At which biaxial strain in the (0001) plane does the density of Ti2GeC (P6_3/mmc) come to 5.686 g/cm³, within 0.010 g/cm³? I answered this with PBEsol calculations in Quantum ESPRESSO 7.5. The available settings are 0, +1, +2 and +3 %. No runs are possible between or beyond these values.

The first run, at 0 %, gave 5.762 g/cm³. The current value is too high. Stretching a crystal usually lowers its density, so I chose +1 % as the next setting. It gave 5.686 g/cm³. This run meets the target. The answer is +1 %, with 5.686 g/cm³, found in two runs.